At which strain along [100] under uniaxial stress does the volume per atom of ScAlO3 (Cm) reach 10.59 Å³, within 0.01 Å³? Calculations with PBEsol in the unnamed plane-wave code answer this. Only the settings -2.4, -1.6, -0.8 and 0 % are available for runs.

We start at 0 %. The result is 10.67 Å³. The current result is too high. Because stretching a crystal usually gives it more volume, the search turned to -1.6 %, which gave 10.59 Å³. This is within the tolerance, and the search ends.